Runs with PBEsol in VASP are used to pin down the biaxial strain in the (10-10) plane at which the volume per atom of BaAu2 (P6/mmm) equals 27.247 Å³, to within 0.030 Å³. Worth bearing in mind that runs are limited to -1, -0.5, 0, +0.5 and +1 %.

First run at 0 %: 27.128 Å³.
Because stretching a crystal usually gives it more volume, and the current value is too low, +0.5 % is the setting to try next. It gives 27.253 Å³.
Inside the tolerance, so no further runs are needed. Two runs in all.